The question is at which biaxial strain in the (0001) plane the strain normal to the plane of Zn3HgS4 (P3m1) reaches −0.86 %, within 0.09 %. Calculations with PET-OMat-S in UPET answer it. Each run must use one of the settings -1.5, -0.75, +0.75 and +1.5 %.

The first run, at +0.75 %, gives −0.46 %. The value so far is too high. It is known that a crystal that is stretched in a plane usually gets thinner across it. The next setting is chosen on the side this points to. That setting is +1.5 %. It gives −0.91 %. This is close enough to the target. No further runs are needed. By interpolation, the value of −0.86 % lies at about +1.417 %.